The task is to find which of 17 crystals that contain silicon has a band gap of 1.163 eV, within 0.200 eV. The band gap is calculated for one candidate at a time, with r2SCAN in VASP.

The following table gives the mean nearest-neighbour distance of every candidate, as found in earlier calculations.

```
candidate              mean nearest-neighbour distance (Å)
Hf3Si6Ge3N16 (P1)                                    1.768
HfSi2GeO8 (C2)                                       1.656
Si14GeSn (Cm)                                        2.364
CaMgSi2O6 (C2/c)                                     1.731
MoSi2 (P6_222)                                       2.556
SiO2 (Pbcn)                                          1.765
TiSi4C5 (R3m)                                        1.899
AlSiP3 (Pnma)                                        2.255
Pt2MoSi3 (Pmc2_1)                                    2.436
Hf3Si3N8 (R3)                                        1.795
Si2Sn (P6/mmm)                                       2.634
RuMoSi (half-Heusler)                                2.504
V2W2Si5Ge3 (Pm)                                      2.563
Mg2TiSiO6 (Cm)                                       1.775
K3SiH7 (P4/mbm)                                      2.013
ZrSi3Ge3C (R3m)                                      2.128
LaSi2 (I4/mmm)                                       2.467
```

Among crystals that contain silicon, a larger mean nearest-neighbour distance has mostly gone together with a smaller band gap in earlier results. This trend, which we apply only within crystals that contain silicon, guides our choice.

ZrSi3Ge3C is calculated first, and its band gap is 0.000 eV. As this falls short, the next choice is TiSi4C5, whose mean nearest-neighbour distance of 1.899 Å is smaller, and its result is 1.266 eV. The search is thus finished after two runs, since this crystal is the one we set out to find.